Which of the crystals that contain cobalt has the wanted mean nearest-neighbour distance: work so far

Which of the 13 crystals that contain cobalt reaches a mean nearest-neighbour distance of 2.682 Å, within 0.030 Å? We answer this by calculating candidates one at a time with MACE-MPA-0 in MACE.

The following table lists the mean atomic mass of each candidate, known before the search.

| candidate | structure | mean atomic mass (u) |
|---|---|---|
| Co2PdRuSi8 | Pmmm | 45.8 |
| FeCoSi4 | Fd-3m | 37.9 |
| Co4NiGe | P-6m2 | 61.2 |
| Co2PdPtO4 | P2/m | 60.4 |
| ZrCoH3 | Cmcm | 30.6 |
| Al2CoCu2 | Imm2 | 48.0 |
| Co2P | antifluorite | 49.6 |
| Co2NiIrGe4 | Pm | 82.4 |
| FeCo2Pt3 | P4/mmm | 126.5 |
| FeCoPt2 | P4/mmm | 126.2 |
| NbCo8Mo3 | P-4m2 | 71.0 |
| Fe7Co5Ni2 | Cmmm | 57.4 |
| Al8CoNi4Rh | P2/m | 43.7 |

For crystals that contain cobalt, previous results suggest that the mean atomic mass and the mean nearest-neighbour distance tend to rise together: a higher mean atomic mass mostly means a larger mean nearest-neighbour distance. The search makes use of this. Our first calculation was for FeCoSi4. Its mean nearest-neighbour distance is 2.331 Å. Too low. We therefore moved to a higher mean atomic mass and took Co2NiIrGe4, with 82.4 u. It yields 2.385 Å. The result is below the target, which points to a crystal with a higher mean atomic mass. Next is FeCoPt2 (126.2 u), giving 2.678 Å. With this value inside the tolerance, the search is complete and this crystal is the answer.